**Screening of crystals that contain germanium for a given effective hole mass**

Calculations with r2SCAN+D3(BJ) in the unnamed code were used to find which of 11 crystals that contain germanium has an effective hole mass of 1.4 mₑ, within 0.1 mₑ. We calculated one candidate at a time. Earlier calculations provide the band gap for every candidate. These values are given in the following table.

| candidate | band gap (eV) |
|---|---|
| Zn2Ge2AsP3 (C2) | 1.3 |
| GeSnSe2S2 (P3m1) | 0.3 |
| Ga4GeSb2Te (I-42m) | 0.6 |
| SiGeSn2O8 (P-1) | 2.5 |
| ZnGeP2 (I-42d) | 1.4 |
| ZnGe2H6 (P2_1/c) | 2.8 |
| Zn4SiGe3N8 (P1) | 2.5 |
| SiGe3S8 (I-42m) | 1.5 |
| Th2SiGeO8 (I-4m2) | 5.2 |
| ZrHf2GeO8 (R3m) | 2.8 |
| Ge3As2P (C2/m) | 0.7 |

The search is guided by a trend seen in earlier results for crystals that contain germanium. In these, a larger band gap is mostly accompanied by a larger effective hole mass.

The first calculation, for Zn4SiGe3N8, gave 1.2 mₑ. The last result fell short of the target. We therefore moved to a larger band gap and calculated ZnGe2H6 (2.8 eV), obtaining 1.1 mₑ. The result for ZnGe2H6 moved away from the target, against the rule of thumb. So the band gap is not all that counts. Since the value was below the target, we chose a crystal with a larger band gap. The choice was Th2SiGeO8, at 5.2 eV, which gave 1.4 mₑ. It is therefore the crystal that was looked for. The search required three runs.